Mg2TiSiO6 (R3): adjusting strain along [11-20] under uniaxial stress to reach a required transverse strain

In this example, runs with rigid-ion Morse in LAMMPS 22 Jul 2025 are made at different settings of strain along [11-20] under uniaxial stress until the transverse strain of Mg2TiSiO6 (R3) lies within 0.07 % of 0.78 %. For this question, the available settings are -2.4, -1.2, +1.2 and +2.4 % only.

At +2.4 %, the starting point, the result is -0.65 %. So far the value is too low. It is known that a crystal that is stretched in one direction usually shrinks across it. The search therefore moves to -1.2 %, with the result 0.38 %. The last two results, joined by a straight line, meet the target at about -2.6 %. At -2.4 %, the available setting closest to this, the result is 0.81 %. The result lies within the tolerance of the target value, and the search stops after three runs.

The table that follows summarizes every run above, ordered as performed.

```
strain (%)  transverse strain (%)
2.4                         -0.65
-1.2                         0.38
-2.4                         0.81
```